The task is to bring the band gap of Mg2Cd3HgTe6 (Cm) to 0.645 eV, within 0.008 eV, by changing the biaxial strain in the (100) plane. Each run is a PBE calculation in GPAW 26.7.0. We can only run the calculation at 0, +1, +2 and +3 %. No other settings are available.

At 0 %, the first run gives 0.811 eV. The first setting lies at the end of the range. Its value is too high. So the search continues on the one side that is left, with +2 %. This gives 0.713 eV. A straight line through the last two runs reaches the target at about +3.4 %. The nearest available setting is +3 %. It gives 0.649 eV. The value matches 0.645 eV within the tolerance, and no further run is needed.